# Which pressure gives LaTaSe4 (Cmc2_1) the wanted volume per atom

This entry tracks a search over pressure for LaTaSe4 (Cmc2_1). The target is a volume per atom of 25.866 Å³ within 0.040 Å³, and each run uses PET-OMat-S in UPET. Runs can be done at 0, 0.5, 1 and 1.5 GPa only.

The search starts at 0 GPa, which gives 26.760 Å³. Current result is too high, and pressure lowers the volume per atom. That points to 0.5 GPa, which comes out at 26.460 Å³. From the last two runs, a linear estimate gives roughly 1.49 GPa. The closest setting that can be run is 1.5 GPa, and it yields 25.892 Å³. Close enough to 25.866 Å³. Done after three runs.